I ask at which pressure the lattice parameter a of LuMn4Al8 (I4/mmm) reaches 8.54 Å, within 0.01 Å, and answer it with PBEsol calculations in GPAW. The available settings are limited to 0, 2, 4 and 8 GPa. No other settings can be run.

At 0 GPa the result is 8.68 Å. Because pressure usually shortens the lattice parameters, a value that is too high tells me which side to search. I choose 4 GPa and obtain 8.61 Å.

The linear estimate through the last two points is 8.0 GPa. Taking the nearest available setting, 8 GPa, I obtain 8.54 Å. With this value inside the tolerance, the search is complete after three runs.

All runs mentioned above appear in the following table in the order of their making.

\begin{tabular}{lr}
\hline
pressure (GPa) & a (Å) \\
\hline
0 & 8.68 \\
4 & 8.61 \\
8 & 8.54 \\
\hline
\end{tabular}